Calculations with PBEsol in VASP determine the biaxial strain in the (0001) plane at which LiGaS2 (P-3m1) has a volume per atom of 15.72 Å³, to within 0.08 Å³. Runs are available only at -3, -1.5, 0, +1.5 and +3 %.

The first run, at 0 %, gives 16.11 Å³.

Stretching a crystal usually gives it more volume. With the value too high, the next run uses -1.5 % and gives 15.72 Å³. This is within tolerance. The search ends.